**Finding the pressure for a target mean nearest-neighbour distance in Ag2PSe (R-3m)**

The goal is a mean nearest-neighbour distance of 2.6317 Å for Ag2PSe (R-3m), within 0.0030 Å. The setting varied is the pressure. Calculations use PBE in SIESTA 5.4.2. Calculations are restricted to the settings 0, 2.5, 5 and 7.5 GPa.

Run one uses 0 GPa. It yields 2.6573 Å.

The current value is too high. It is known that pressure usually brings the atoms closer together. The search therefore moves to 2.5 GPa, which gives 2.6337 Å.

The result matches the target of 2.6317 Å within the tolerance. No further runs are needed.